For CoWP (Pnma), we look for the strain along [010] under uniaxial stress giving a density of 12.628 g/cm³, accepting results within 0.008 g/cm³. The calculations use PBEsol in VASP. Runs are possible at 0, +1, +2 and +3 % and at no other setting.

A first calculation at 0 % returns 12.776 g/cm³. Because stretching a crystal usually lowers its density and the current value is too high, the workflow selects +1 % as the next setting. It returns 12.729 g/cm³. Drawing a straight line through the two most recent points suggests about +3.1 %. The closest setting that can be used is +3 %, yielding 12.625 g/cm³. That is within the tolerance of the target value, and no further runs are needed.